Among 10 crystals of space group P4/mmm, one with a Young's modulus of 106 GPa to within 9 GPa is sought. Candidates are calculated one after another, using r2SCAN+rVV10 in the unnamed plane-wave code.

The formation energy of each candidate is known from earlier calculations and is listed below.

| candidate | formation energy (eV/atom) |
|---|---|
| HfAl2SnO6 | -2.734 |
| HfAl2PbO6 | -2.805 |
| Ca2ZrTiO6 | -3.426 |
| CaHfAl2O6 | -3.264 |
| ZrTiPb2O6 | -2.641 |
| CaPd5Se | -0.447 |
| Mg2ZrTiO6 | -2.750 |
| BaMg4Si3 | -0.348 |
| Sr2ZrTiO6 | -3.552 |
| MgHfAl2O6 | -2.974 |

Within crystals of space group P4/mmm, earlier results associate a higher formation energy mostly with a lower Young's modulus, which guides the choice.

Starting with CaHfAl2O6, the calculated Young's modulus is 372 GPa. This is above the target, so a crystal with a higher formation energy is taken next: BaMg4Si3, with a formation energy of -0.348 eV/atom. It gives 112 GPa. This meets the target within the tolerance, and the crystal sought is thus identified.